NbN (NiAs type): Fermi velocity controlled by pressure

This entry determines the pressure at which the Fermi velocity of NbN (NiAs type) reaches 4.733 ×10⁵ m/s, within 0.010 ×10⁵ m/s, using PBEsol calculations in the unnamed plane-wave code. Of all possible settings, only 0, 4, 8 and 12 GPa are covered by calculations.

The search begins at 12 GPa, with a result of 4.974 ×10⁵ m/s. Too high a value at the very first setting, which lies at one end of the range, leaves settings on one side only. Of these, 4 GPa is tried next and gives 4.816 ×10⁵ m/s. The last two runs, joined by a straight line, point to roughly -0.2 GPa. 0 GPa is the closest setting available and yields 4.733 ×10⁵ m/s. Here the result is close enough to 4.733 ×10⁵ m/s to fall within the tolerance, which ends the search.